Selecting a crystal with a target mean nearest-neighbour distance from crystals that contain tellurium

This section seeks, among 15 crystals that contain tellurium, a crystal whose mean nearest-neighbour distance equals 2.5679 Å to within 0.0200 Å, with each candidate calculated in turn using r2SCAN+D3(BJ) as implemented in VASP. For all candidates the mean atomic mass is known in advance, as the following table shows.

| candidate | mean atomic mass (u) |
|---|---|
| Bi2TeS2 (I4_1md) | 122 |
| Mo2Te3Se (P2_1/m) | 109 |
| In4Te2SeS (P3m1) | 103 |
| Sb4TeSe (P-3m1) | 116 |
| ZrHfTeSe3 (P3m1) | 106 |
| W4Te3Se5 (P3m1) | 126 |
| BiSbTe3 (R3m) | 143 |
| Sb4Te3Se3 (Cm) | 111 |
| Bi4Te4SO (P2/m) | 139 |
| WSnTeS3 (P3m1) | 88 |
| NbMoTe2Se2 (P3m1) | 100 |
| NbPtTe4 (P2/m) | 133 |
| GaBi5Te5Se4 (P3m1) | 138 |
| W3MoTeS7 (Cm) | 83 |
| InSb3Te6 (Pm) | 125 |

Previous results for crystals that contain tellurium suggest a common trend: where the mean atomic mass is higher, the mean nearest-neighbour distance is mostly larger as well, and the search draws on this.

The first crystal calculated is NbPtTe4, which gives 2.7279 Å.

With the value too high, the next choice is Sb4TeSe, which has a lower mean atomic mass of 116 u and gives 2.9236 Å.

Contrary to what the rule of thumb suggests, the value for Sb4TeSe lies further from the target, and the mean atomic mass clearly does not account for everything. The search proceeds nonetheless. Because the value exceeds the target, W3MoTeS7 is tried next, since its mean atomic mass of 83 u is lower. It returns 2.4242 Å.

The last two results, joined by a straight line, point to a mean atomic mass of about 92 u. The search therefore continues with WSnTeS3, whose mean atomic mass of 88 u is the closest among those left, and obtains 2.5684 Å.

This is accordingly the crystal that the search set out to find.